# Which of the crystals of space group Cmm2 has the wanted formation energy

This search covers 14 crystals of space group Cmm2. The target is a formation energy of −0.622 eV/atom, within 0.100 eV/atom, and each candidate gets its own PBEsol run in the unnamed plane-wave code. For each candidate, the mean nearest-neighbour distance is known from earlier calculations:

```
candidate,mean nearest-neighbour distance (Å)
HfV2WO8,1.9371
BeCd3Se2S2,2.3168
Si5Sn2Pb,2.4814
NaYAg5Ir5,2.6407
MnW,2.4819
Hf2TaWO8,2.0204
KEuCu5Pd5,2.5910
Zr2TiGeO8,1.9502
KEuZn5Pd5,2.6455
TaV2WO8,1.9373
MgCd3Se2S2,2.5149
ZnCd3Se2S2,2.4431
Mg2Sb3AsO12,1.9419
Mg2BiSb3O12,2.0063
```

Earlier results for crystals of space group Cmm2 show that a larger mean nearest-neighbour distance mostly goes with a higher formation energy. This guides the choice.

We start with KEuCu5Pd5, which gives −0.162 eV/atom. The value is above the target. We move to a smaller mean nearest-neighbour distance and try Si5Sn2Pb (2.4814 Å), which gives 0.227 eV/atom. For Si5Sn2Pb, the value moved away from the target. The mean nearest-neighbour distance does not explain everything, so we keep searching. Since the result is too high, the next candidate has a smaller mean nearest-neighbour distance: BeCd3Se2S2, at 2.3168 Å, giving −0.648 eV/atom. The result meets the target of −0.622 eV/atom, so this is our crystal.